Finding a target volume per atom among crystals that contain antimony

Using VASP 6.6.1 with PBE+D3(BJ), we calculate the volume per atom of 11 crystals that contain antimony one at a time, until one reaches 21.86 Å³ within 0.50 Å³.

The table below lists the mean atomic mass of each candidate, which is already known.

| candidate | mean atomic mass (u) |
|---|---|
| NbSbC2 (P6_3mc) | 60 |
| NbSbN2Cl2 (R3m) | 52 |
| ScSb3Te3Se3 (Cm) | 103 |
| BiSb4As3Te6Se6 (Pm) | 108 |
| BSbP2 (P-3m1) | 49 |
| InSbTe2Se (R3m) | 114 |
| B2SbN (Cmm2) | 39 |
| SbI4 (Imma) | 126 |
| SbI3Cl5F3 (P1) | 61 |
| BiSbS4 (P-6m2) | 76 |
| AlBSb2 (Amm2) | 70 |

Earlier results for crystals that contain antimony show that those with a higher mean atomic mass mostly have a larger volume per atom. We use this to guide the choice of candidates. Our starting candidate is SbI4. Its volume per atom turns out to be 38.41 Å³. This is too high, so we turn to a crystal with a lower mean atomic mass: NbSbC2, whose mean atomic mass is 60 u. It gives 17.50 Å³. The last two results give a linear estimate. The target should lie at a mean atomic mass of about 74 u. Among those left, BiSbS4 is closest at 76 u. It yields 22.59 Å³. From a linear estimate based on the last two runs, the target should lie at a mean atomic mass near 74 u. The closest candidate left is AlBSb2, with 70 u. Its result is 21.68 Å³. With this, the target of 21.86 Å³ is met, and the search among the crystals ends.